Target: a density of states near the Fermi level of 0.729 states/eV per atom ± 0.020 states/eV per atom. Candidates: 11 crystals that contain iron. Method: PBE, GPAW 26.7.0, one candidate per run.

Earlier calculations give the following values of mean nearest-neighbour distance for the candidates.

| candidate | structure | mean nearest-neighbour distance (Å) |
|---|---|---|
| YFeCu | Imma | 2.707 |
| LaFePtSn2 | I-4m2 | 2.813 |
| CrFeB8 | C2/m | 1.783 |
| Fe4CoNi2 | R-3m | 2.437 |
| MnFe2CoNi2 | P2/m | 2.463 |
| FeCoPt2 | I-4m2 | 2.688 |
| VFe2Si | Heusler | 2.441 |
| FeCoMo4B4 | P4/m | 2.121 |
| LaFeS3 | cubic perovskite | 2.486 |
| FeCoSiGe | P4mm | 2.432 |
| FeCu3 | Fm-3m | 2.511 |

Earlier results for crystals that contain iron show that those with a larger mean nearest-neighbour distance mostly have a higher density of states near the Fermi level. This guides the choice of candidates. FeCoSiGe is calculated first, giving a density of states near the Fermi level of 0.513 states/eV per atom. Below target. Next: FeCoPt2, larger mean nearest-neighbour distance (2.688 Å). Result: 0.893 states/eV per atom. The last two results, taken on a straight line, point to a mean nearest-neighbour distance of about 2.578 Å. The next candidate is therefore FeCu3 (2.511 Å), giving 0.575 states/eV per atom. No crystal was found to meet the target of 0.729 states/eV per atom. According to the rule governing the search and the values obtained so far, the required mean nearest-neighbour distance lies between 2.511 Å and 2.688 Å, and none of the untried candidates lies within that span. Closest recorded value: 0.575 states/eV per atom, for FeCu3.